Locating the pressure at which CaMg3Se4 (Cm) attains a given electronic permittivity

We sought the pressure at which the electronic permittivity of CaMg3Se4 (Cm) reaches 4.592 to within 0.006, using r2SCAN calculations in the unnamed code. Runs are available at 0, 1, 2 and 3 GPa and at no other settings.

The search started at 0 GPa, where the value obtained was 4.140. An extreme setting was used for the first run, and its value fell short of the target. The remaining candidates therefore all lay to one side of it. Moving to 2 GPa gave 4.603. Since the target falls between the values obtained at 0 GPa and 2 GPa, we chose 1 GPa, which lies between them, and obtained 4.589. The result is within the tolerance, and no further runs were needed. In total the search took three runs.

The following table gathers every run mentioned in this section, arranged in the order in which each was made.

<table>
<tr><th>pressure (GPa)</th><th>electronic relative permittivity</th></tr>
<tr><td>0</td><td>4.140</td></tr>
<tr><td>2</td><td>4.603</td></tr>
<tr><td>1</td><td>4.589</td></tr>
</table>